Searching among crystals that contain boron for a wanted band gap

Our goal is a band gap of 2.54 eV, within 0.10 eV, and the candidates are 12 crystals that contain boron. Each is calculated separately with PBE using GPAW. It should be kept in mind that the geometries come from a prior relaxation with r2SCAN. We already have the mean atomic mass for all candidates, and it is listed below.

| candidate | structure | mean atomic mass (u) |
|---|---|---|
| Sc2AlBN4 | Pm | 23 |
| AlIn2BN4 | Pm | 40 |
| Al2InBSb2As2 | Amm2 | 72 |
| ScAlBN3 | P-3m1 | 21 |
| CuBSe2 | I-42d | 58 |
| In2BSb3 | Imm2 | 101 |
| B6O | R-3m | 12 |
| InBSb2 | R3m | 92 |
| BPO4 | I-4 | 18 |
| BSbO4 | P3_121 | 33 |
| B3Sb2As | I-4m2 | 58 |
| NiB | Pnma | 35 |

The choice of candidates is guided by what earlier results show for crystals that contain boron, namely that those with a higher mean atomic mass mostly have a smaller band gap.

We start with B3Sb2As, for which the calculation gives 0.72 eV.

Since the value lies below the target, we turn to a crystal with a lower mean atomic mass, namely BSbO4 with 33 u, and obtain 2.58 eV.

This crystal is therefore the one the search was looking for.